Our question is this: which share of Ge replaced by Si brings the mean nearest-neighbour distance of PdGe (Pnma) to 2.4465 Å, to within 0.0030 Å? To find out, we run calculations with PBEsol in GPAW 26.7.0. For this question, the runs are limited to 0, 25, 50, 75 and 100 %. Other settings cannot be computed here.

Our first run is at 0 %. It gives 2.4867 Å. Here is what we know so far: the first run used the end of the range, and its value is too high. The remaining settings all lie on one side of it. Trying 50 % next, we get 2.4569 Å. A linear estimate based on the last two runs points to about 67 %. At 75 %, the nearest available setting, the result is 2.4454 Å. That is close enough to the target of 2.4465 Å, so the search stops here after three runs.